The question is what share of Al replaced by In brings the Poisson's ratio of AlF3 (ReO3 type) to 0.29, give or take 0.01. It is settled by PBEsol calculations in VASP. Calculations are limited to 0, 33.3, 66.7 and 100 %.

At 66.7 %, the first calculation gives 0.32.

The value is above the target. With only one run the direction is unclear, so 100 % is tried next, giving 0.33.

The step took the value further off. On the other side, at 33.3 %, the result is 0.29.

That meets the target of 0.29 within the tolerance, so no further runs are needed.